You wanted to know what pressure brings the band gap of SiO2 (Pa-3) to 4.767 eV, give or take 0.010 eV. I ran WC calculations in FLEUR to find out. Bear in mind that the structures were relaxed with a different method, r2SCAN, before these runs. Bear in mind that the only settings available for runs are 0, 1.5, 3 and 6 GPa.

To begin with I did a run at 0 GPa and got 4.497 eV. The opening run took the setting at one limit of the range and fell short. Every remaining candidate therefore lay on one side, and 3 GPa came next, giving 4.632 eV.

Going by a straight line through the two most recent runs, the target should lie near 6.0 GPa. I used the nearest available setting, 6 GPa, which gave 4.764 eV. That falls within the tolerance, so no further runs were needed.